Among 10 crystals of space group P2, which one reaches a mean nearest-neighbour distance of 1.89 Å within 0.03 Å? PBE calculations in SIESTA 5.4.2 test one candidate at a time.

The table lists the known mean atomic mass of every candidate.

| candidate | mean atomic mass (u) |
|---|---|
| NaAlMo2O8 | 30.82 |
| LaLuTa2O8 | 66.98 |
| NbVWSi6 | 55.13 |
| CdHgW2O8 | 67.39 |
| LuScTa2O8 | 59.15 |
| HfSi2SnO8 | 40.11 |
| LuTa2AlO8 | 57.65 |
| LaYTa2O8 | 59.81 |
| LaScSi2Ge2 | 64.22 |
| MgCuW2O8 | 48.63 |

Earlier results for crystals of space group P2 show that those with a higher mean atomic mass mostly have a larger mean nearest-neighbour distance. This guides the choice among the candidates. First comes LaLuTa2O8. Its mean nearest-neighbour distance is 2.00 Å. The result is too high. A crystal with a lower mean atomic mass follows, LaScSi2Ge2 at 64.22 u, and gives 2.64 Å. Against the rule of thumb, LaScSi2Ge2 moved the result away from the target. The mean atomic mass alone does not decide the outcome. Since the value lies above the target, NaAlMo2O8 is chosen next for its lower mean atomic mass of 30.82 u. It yields 1.87 Å. This crystal meets the target of 1.89 Å within the tolerance and is the one that was looked for.